Calculations with PET-OMAD-S in UPET 0.3.1 are used to find the share of W replaced by La at which W (bcc) has a lattice parameter a of 3.156 Å, within 0.004 Å. Calculations can be carried out at 0, 3.12, 6.25 and 12.5 % and at no other settings.

The initial calculation is performed at 6.25 % and yields 3.190 Å. The value exceeds the target. Since the direction is not known from a single run, a second run is made at 12.5 %, giving 3.228 Å. By linear estimate, the target should be reached at about 0.7 %. The next run is therefore made at 0 %, which gives 3.155 Å. This meets the target: at 0 %, a value of 3.155 Å is obtained.